# Setting the strain along [001] under uniaxial stress to get the target band gap for PbSO3 (P2_1/m)

I wanted to find the strain along [001] under uniaxial stress at which PbSO3 (P2_1/m) has a band gap of 3.321 eV (tolerance 0.004 eV), so I ran VASP with PBEsol at several settings. Of all the settings, only -2, -1, 0, +1 and +2 % are open to me for runs.

At 0 %, the first result was 3.272 eV. This was too low. To see which way the value moves, I ran -1 % as well and got 3.296 eV.

A linear estimate from the two latest runs gives about -2.0 %. The nearest available setting is -2 %, and there the result was 3.320 eV. That falls within the tolerance, so I did not need further runs. It took three runs in all.

I have put all of these runs in a table below, in the order they were done.

| strain (%) | band gap (eV) |
|---|---|
| 0 | 3.272 |
| -1 | 3.296 |
| -2 | 3.320 |